# Finding the strain along [0001] under uniaxial stress at which Al5Mo (P6_322) reaches a target mean nearest-neighbour distance

For Al5Mo (P6_322), the aim is to find the strain along [0001] under uniaxial stress at which the mean nearest-neighbour distance comes to 2.727 Å, within 0.003 Å, using PBEsol calculations in Quantum ESPRESSO 7.5. Only the settings -2, -1, 0, +1 and +2 % were available for the runs.

The first run, at 0 %, gives 2.736 Å.

It is known that stretching a crystal usually moves its atoms apart. With the present value too high, the next run therefore uses -1 %, which yields 2.720 Å. Between the neighbouring settings -1 % and 0 %, the results bracket the target of 2.727 Å without either falling inside the tolerance. The search therefore finds no suitable setting. Closest is -1 %, which gives 2.720 Å, and a straight line between the two results meets the target at about -0.6 %.